Which of the crystals of three elements meets a target Young's modulus

Target: a Young's modulus of 363.0 GPa, within 10.0 GPa. Candidates: 12 crystals of three elements. Method: PET-MAD-S 1.6 in UPET, one calculation per candidate.

From previous calculations, the mean nearest-neighbour distance of every candidate is known. The table lists them.

\begin{tabular}{lr}
\hline
candidate & mean nearest-neighbour distance (Å) \\
\hline
PtIrSi2 (Pmn2\_1) & 2.401 \\
Li3Al2Bi2 (C2/m) & 2.809 \\
Ga4SbAs3 (P-43m) & 2.495 \\
ZnHg4S5 (R3m) & 2.487 \\
AlTlAs2 (P4/mmm) & 2.778 \\
W3GeO8 (Pmmm) & 1.933 \\
Pd4SiGe3 (Pm) & 2.481 \\
Zr2Mo3N5 (P-6m2) & 2.203 \\
Al3B5As8 (Cm) & 2.068 \\
Al3GaSb4 (P-43m) & 2.673 \\
Cd4HgTe5 (P3m1) & 2.838 \\
YGaN2 (P-4m2) & 2.066 \\
\hline
\end{tabular}

In earlier results for crystals of three elements, a lower Young's modulus mostly came with a larger mean nearest-neighbour distance, so the mean nearest-neighbour distance serves as a guide.

Candidate one is ZnHg4S5, and it gives 42.5 GPa. That is too low, so a crystal with a smaller mean nearest-neighbour distance is next: W3GeO8, whose mean nearest-neighbour distance is 1.933 Å. It gives 361.9 GPa. This crystal fits the target, and the search ends here.